Question: at which biaxial strain in the (0001) plane does the strain normal to the plane of In5AsP4 (R3m) reach 1.20 %, within 0.20 %? Calculations with MACE-MPA-0 in MACE answer it. The only available settings are -3, -1.5, +1.5 and +3 %.

Starting at +1.5 % gives -1.03 %. The current result is too low. This points to -1.5 %, because a crystal that is stretched in a plane usually gets thinner across it, and the run at -1.5 % gives 1.09 %. The result is within tolerance, which ends the search after two runs.